# Search among crystals of space group I-4 that contain nitrogen for a target formation energy

Which of 12 crystals of space group I-4 that contain nitrogen has a formation energy of -0.926 eV/atom, within 0.050 eV/atom? The formation energy is calculated with LDA in CP2K, one candidate at a time.

Each candidate has a mean nearest-neighbour distance from earlier calculations. These are listed below.

| candidate | mean nearest-neighbour distance (Å) |
|---|---|
| BNO4 | 1.38 |
| GaNO4 | 1.45 |
| Si2GeSnN4 | 1.91 |
| MgGePb2N4 | 2.00 |
| Mg2SiSnN4 | 1.87 |
| ScAl2InN4 | 1.94 |
| Ga4Sb2PN | 2.19 |
| ZnSi2GeN4 | 1.84 |
| SiGe5N8 | 1.79 |
| AlNO4 | 1.43 |
| MgSi2GeN4 | 1.86 |
| MgCdPb2N4 | 2.12 |

Among crystals of space group I-4 that contain nitrogen, a larger mean nearest-neighbour distance has mostly gone with a higher formation energy in earlier results. The search uses this as a guide.

The calculation for Si2GeSnN4 comes first and yields -0.504 eV/atom. This is too high, so the next candidate has a smaller mean nearest-neighbour distance: SiGe5N8, with 1.79 Å. It gives -0.585 eV/atom. Above target, so the next candidate is AlNO4, with a smaller mean nearest-neighbour distance of 1.43 Å. It gives -1.390 eV/atom. Below target, so the next candidate is GaNO4, with a larger mean nearest-neighbour distance of 1.45 Å. It gives -0.929 eV/atom. With this result inside the tolerance, the crystal is identified and the search is complete after four runs.